## Finding the biaxial strain in the (0001) plane at which SiC (P6_3mc) has the mean nearest-neighbour distance we want

Here is the question. At which biaxial strain in the (0001) plane does the mean nearest-neighbour distance of SiC (P6_3mc) reach 1.854 Å, within 0.002 Å? We answer it with PET-OMat-S+D3(BJ) calculations in UPET. The catch is that runs exist for -2.4, -1.6, -0.8 and 0 % and for nothing in between.

We start at 0 %. The result is 1.881 Å. The value came out too high. What we know is that stretching a crystal usually moves its atoms apart. So -1.6 % is the sensible next step. It gives 1.859 Å. Still short of the target, though moving the right way. At -2.4 % we get 1.848 Å. The search ends without a match. The results for -2.4 % and -1.6 % lie on either side of 1.854 Å. These settings are neighbours, and neither is within the tolerance. -1.6 % is closest, with 1.859 Å. Between them, a straight line crosses the target at about -1.96 %.